Tuning the mean nearest-neighbour distance of InBP2 (R3m) by biaxial strain in the (0001) plane

At what biaxial strain in the (0001) plane does InBP2 (R3m) have a mean nearest-neighbour distance of 2.1440 Å, to within 0.0010 Å? I find out with calculations in VASP 6.6.1, using PBE. Only the settings -2.4, -1.2, 0, +1.2 and +2.4 % are open to calculation.

At −1.2 % the result is 2.1285 Å.

The value so far is too low. Since stretching a crystal usually moves its atoms apart, I move to +1.2 %, which gives 2.1434 Å. This meets the target of 2.1440 Å within the tolerance, so no further run is needed.